**Finding the pressure that gives YZr3HfAlN2 (P3m1) a chosen lattice parameter c**

At which pressure does the lattice parameter c of YZr3HfAlN2 (P3m1) reach 14.6782 Å, within 0.0300 Å? Calculations with MACE-MPA-0 in MACE answer this. For this question the available settings are 0, 5, 10 and 15 GPa, and the answer must be drawn from among them.

The search starts at 0 GPa, where the calculation gives 15.2242 Å. It helps here to recall that pressure usually shortens the lattice parameters. The value obtained so far is too high, so the next run uses 10 GPa, on the side this indicates, and yields 14.8241 Å.

A linear estimate from the last two runs places the target near 13.6 GPa. We take the nearest available setting, 15 GPa, and obtain 14.6933 Å. This is close enough to the target, and no further run is needed.